Screening crystals that contain sulfur for a chosen maximum zone-centre phonon frequency without LO shift

I look among 11 crystals that contain sulfur for one with a maximum zone-centre phonon frequency without LO shift of 425.22 cm⁻¹, to within 10.00 cm⁻¹. Each candidate is calculated in turn with PET-MAD-S 1.6 in UPET. For each candidate the mean nearest-neighbour distance is already known from earlier calculations, as follows.

```
candidate	mean nearest-neighbour distance (Å)
V3Cu2TeS6 (P-62m)	2.3257
SnPb2S3 (Immm)	2.9462
Pb6TeSe2S3 (C2/m)	2.9343
Hg6Se5S (P3m1)	2.6561
Mg2Cd2HgS5 (R3m)	2.4965
MgAl2S4 (spinel)	2.4208
Ta2S5 (I4/mmm)	2.3241
K2HgSnTe2S2 (Fmm2)	2.7005
CuInS2 (I-42d)	2.3561
K4SnS4 (P-43m)	2.7663
In2CS (R3m)	2.2767
```

I go by a trend from earlier results for crystals that contain sulfur: the ones with a larger mean nearest-neighbour distance mostly have a lower maximum zone-centre phonon frequency without LO shift. First candidate: Mg2Cd2HgS5. Its maximum zone-centre phonon frequency without LO shift comes out as 377.66 cm⁻¹. Too low. I switch to a smaller mean nearest-neighbour distance, choosing MgAl2S4 at 2.4208 Å: 428.45 cm⁻¹. It matches 425.22 cm⁻¹ within the tolerance, so this is the crystal I wanted.